Finding a crystal with a given band gap among crystals of two elements

Which of 11 crystals of two elements has a band gap of 1.423 eV, within 0.200 eV? We calculate the band gap with PBEsol+D3(BJ) in Quantum ESPRESSO 7.5, one candidate at a time. The atomic positions and cell shapes were relaxed with PBE first.

For every candidate, the mean atomic mass is known in advance. Here are the values:

\begin{tabular}{lrr}
\hline
candidate & structure & mean atomic mass (u) \\
\hline
SrF2 & fluorite & 41.87 \\
SiO2 & rutile & 20.03 \\
Al2O3 & R-3c & 20.39 \\
CdS & P6\_3mc & 72.23 \\
GaN & zinc blende & 41.87 \\
SiO2 & P4\_12\_12 & 20.03 \\
GaP & zinc blende & 50.35 \\
ZnS & NiAs type & 48.72 \\
ZnS & P6\_3mc & 48.72 \\
BAs & zinc blende & 42.87 \\
BaBr2 & Pnma & 99.05 \\
\hline
\end{tabular}

To choose the next candidate, we use a trend seen in earlier results for crystals of two elements: those with a higher mean atomic mass mostly have a smaller band gap. We start with SiO2 (P4_12_12). Its band gap is 5.412 eV. The value is too high, so we choose GaP, which has a higher mean atomic mass of 50.35 u. The calculation gives 1.491 eV. That is close enough to the target of 1.423 eV, so the search ends with this crystal after two runs.